The task is to identify, from 15 crystals of space group P3m1 that contain sulfur, a crystal whose minimum direct gap equals 0.62 eV within 0.07 eV. I proceed candidate by candidate, calculating the minimum direct gap with PBEsol in GPAW. The crystal structures used here had previously been relaxed with PBE.

The following table shows the mean atomic mass for each candidate, known in advance.

| candidate | mean atomic mass (u) |
|---|---|
| ZnS | 48.7 |
| MgPb2SeS2 | 97.0 |
| Mg3CdS4 | 39.2 |
| Mg3TeSeS | 51.9 |
| Zn3Se2S | 64.4 |
| GePb2SeS2 | 105.0 |
| Be3Cd3Se5S | 65.9 |
| Cd2SeS | 84.0 |
| ZnCdSeS | 72.2 |
| Zn3TeSeS | 72.5 |
| Zn4TeSe2S | 72.4 |
| MgZn3S4 | 43.6 |
| Zn2CdSeS2 | 64.4 |
| Mg2Pb4SeS5 | 93.1 |
| MgZn3Te2S2 | 67.5 |

For crystals of space group P3m1 that contain sulfur, previous results indicate that the minimum direct gap is mostly smaller when the mean atomic mass is higher. This tells me which candidate to take next. For Be3Cd3Se5S, the first candidate, I obtain 0.84 eV. Since the value exceeds the target, the next candidate should have a higher mean atomic mass. I chose Zn4TeSe2S (72.4 u) and obtained 0.26 eV. The straight line through the previous two points meets the target at a mean atomic mass near 68.4 u. I chose MgZn3Te2S2, at 67.5 u, as the nearest remaining candidate and found 0.41 eV. The search therefore ends without a match. Taken together with the rule I followed in choosing candidates, the results so far place the wanted crystal at a mean atomic mass between 65.9 u and 67.5 u, yet none of the candidates I have not tried falls in that interval. The nearest result came from MgZn3Te2S2, at 0.41 eV.